Degree of spin polarisation near the Fermi level among crystals of space group R3m that contain tellurium

We looked for a crystal among 11 crystals of space group R3m that contain tellurium whose degree of spin polarisation near the Fermi level is 76.5 %, with a tolerance of 3.0 %. Each candidate was calculated in turn with PBEsol in VASP 6.6.1.

We start from the mean nearest-neighbour distances of the candidates, which were calculated before:

| candidate | mean nearest-neighbour distance (Å) |
|---|---|
| FeCuTeSe | 2.551 |
| MnCuTeSe | 2.617 |
| ZnFeTe2 | 2.573 |
| CrGeTeSe | 2.722 |
| CrPbTeS | 2.685 |
| CdFeTeSe | 2.530 |
| ZnCoTe2 | 2.503 |
| CrAgTe2 | 2.695 |
| Mn4PbTe4Se | 2.670 |
| CrCdTe2 | 2.700 |
| Co3Sn2TeSe | 2.418 |

To pick candidates, we used a trend from earlier results for crystals of space group R3m that contain tellurium. There, a larger mean nearest-neighbour distance mostly comes with a higher degree of spin polarisation near the Fermi level.

The first candidate is Mn4PbTe4Se, and its degree of spin polarisation near the Fermi level comes out as 61.3 %. That falls short of the target. Moving to a larger mean nearest-neighbour distance, we tried CrGeTeSe at 2.722 Å, which gives 98.9 %. A straight line through the last two results puts the target at a mean nearest-neighbour distance of about 2.691 Å. Of the candidates left, CrAgTe2 comes nearest (2.695 Å), and it gives 74.7 %. That is close enough, so this is the one.